# Using share of N replaced by C to adjust the lattice parameter a of Sc3InN4 (Cmmm)

The question is this. At which share of N replaced by C does the lattice parameter a of Sc3InN4 (Cmmm) reach 6.3811 Å, within 0.0070 Å? We answer it with calculations using PBEsol in VASP. Only a fixed set of settings can be run: 0, 6.25, 12.5 and 25 %.

The search begins at 0 %, and this run gives 6.3549 Å.

The opening run, at one extreme of the settings, fell short of the target. Because of this, only settings on one side are left. We try 6.25 % next and obtain 6.3803 Å. This is within the tolerance of the target, so the search ends after two runs.